Determination of the share of As replaced by N that sets the lattice parameter a of GaAs (zinc blende)

Calculations with PBEsol in SIESTA determine which share of As replaced by N brings the lattice parameter a of GaAs (zinc blende) to 5.714 Å, within 0.060 Å. For this search, runs are limited to 0, 25, 50, 75 and 100 %.

The search starts at 25 %, which gives 5.407 Å. This is below the target. One run does not show which direction raises the value, so a second run is made at 0 %. It gives 5.697 Å. This meets the target of 5.714 Å within the tolerance, and the search is complete after two runs.